Finding the thickness of a film with (001) faces that gives NaF (rock salt) a target band gap

At what thickness of a film with (001) faces does the band gap of NaF (rock salt) come to 5.795 eV, within 0.004 eV? To find out, we ran PBEsol calculations in GPAW at several settings. Because runs can only be done at 6.9, 9.3, 11.6 and 13.9 Å, the question has to be settled at one of these settings.

The search begins at 6.9 Å, where the value is 5.708 eV. Since the extreme setting we began with gave a value that was too low, the search could only proceed in one direction. Running 11.6 Å next gave 5.786 eV. The direction is right but the step was too small. Going further to 13.9 Å gives 5.798 eV. With that, the result sits within the tolerance of the target, and the search closes after three runs.

For reference, all of these runs are collected here in the order in which they were made.

| thickness (Å) | band gap (eV) |
|---|---|
| 6.9 | 5.708 |
| 11.6 | 5.786 |
| 13.9 | 5.798 |